Screening crystals that contain indium for a target maximum zone-centre phonon frequency without LO shift

Which of 12 crystals that contain indium has a maximum zone-centre phonon frequency without LO shift of 315.51 cm⁻¹, to within 20.00 cm⁻¹? We calculate the maximum zone-centre phonon frequency without LO shift for one candidate at a time, using PET-OMAD-S+D3(BJ) in UPET.

For every candidate we already know the mean atomic mass, as shown in the following table.

| candidate | mean atomic mass (u) |
|---|---|
| ScInN2 (P3m1) | 46.9 |
| AlGaInP3 (P3m1) | 50.7 |
| Ga2InSb3 (P3m1) | 103.3 |
| Al2In4B2Sb3As5 (C2) | 79.7 |
| In4GeP2Te (I-42m) | 90.2 |
| AlGaInN3 (P3m1) | 42.3 |
| ScIn2N3 (Cmc2_1) | 52.8 |
| InCuW2O8 (P2) | 56.2 |
| InCd2AgSe4 (I-42m) | 95.4 |
| NaSrIn3P4 (P-43m) | 64.3 |
| In4GeBi2Te (I-42m) | 134.7 |
| In5SbAs2P2 (I-4m2) | 90.8 |

A helpful pattern from earlier results on crystals that contain indium is that a higher mean atomic mass usually comes with a lower maximum zone-centre phonon frequency without LO shift. We follow it when choosing.

First, ScIn2N3: the calculation gives 605.56 cm⁻¹.

Too high. Following the rule of thumb, we move to a higher mean atomic mass and try In4GeP2Te (90.2 u), which gives 309.58 cm⁻¹.

That is close enough to the target of 315.51 cm⁻¹, so the search ends with this crystal.